To find which of 12 films with (110) faces has an ionisation energy of 5.1 eV within 0.1 eV, calculations with RPBE in VASP were carried out candidate by candidate. The geometries were taken from an earlier relaxation with PBEsol. The following table gives the band gap of the candidates, taken from earlier calculations.

```json
[
  {"candidate": "PbCl2(110)", "crystal structure": "fluorite", "film": "4.9 Å", "band gap (eV)": 3.7},
  {"candidate": "GeS2(110)", "crystal structure": "I-42d", "film": "9.8 Å", "band gap (eV)": 2.1},
  {"candidate": "LiAgCl2(110)", "crystal structure": "P4/mmm", "film": "5.3 Å", "band gap (eV)": 1.9},
  {"candidate": "BN(110)", "crystal structure": "zinc blende", "film": "7.6 Å", "band gap (eV)": 2.5},
  {"candidate": "HfNiSi(110)", "crystal structure": "half-Heusler", "film": "4.0 Å", "band gap (eV)": 0.2},
  {"candidate": "ZrO2(110)", "crystal structure": "I4_1/amd", "film": "4.2 Å", "band gap (eV)": 2.8},
  {"candidate": "TiSnS4(110)", "crystal structure": "Imma", "film": "5.0 Å", "band gap (eV)": 0.8},
  {"candidate": "CdTe(110)", "crystal structure": "–", "film": "14 Å, Te at the surface", "band gap (eV)": 1.4},
  {"candidate": "ZrHfO4(110)", "crystal structure": "I4_1/a", "film": "3.6 Å", "band gap (eV)": 3.7},
  {"candidate": "GaAs(110)", "crystal structure": "zinc blende", "film": "10.1 Å", "band gap (eV)": 0.8},
  {"candidate": "AlSb(110)", "crystal structure": "zinc blende", "film": "13.1 Å", "band gap (eV)": 0.7},
  {"candidate": "AlAs(110)", "crystal structure": "zinc blende", "film": "10.0 Å", "band gap (eV)": 0.8}
]
```

For films with (110) faces, earlier results indicate that the ionisation energy is mostly higher where the band gap is larger. This was taken into account when the candidates were chosen.

For LiAgCl2(110), the first candidate, the calculation gave 5.3 eV.

Too high a result led to the choice of a crystal with a smaller band gap, namely CdTe(110) (1.4 eV), which yielded 5.2 eV.

The search was accordingly concluded, this crystal being the one that was looked for.